The question here is which strain along [010] under uniaxial stress brings the volume per atom of Ti3PdSi4 (Pc) to 15.17 Å³, with a tolerance of 0.01 Å³. The runs were done with PBE in GPAW 26.7.0. Keep in mind that runs can be done only at -2, -1, 0, +1 and +2 %.

We start at −2 % and obtain 15.02 Å³. So far the result is too low, and stretching a crystal usually gives it more volume. That points to −1 % as the next setting. It gives 15.06 Å³. A linear estimate from the last two runs puts the target near +1.7 %. We run at +2 %, the closest setting available, and get 15.17 Å³. The result lies within the tolerance, and the search is done after three runs.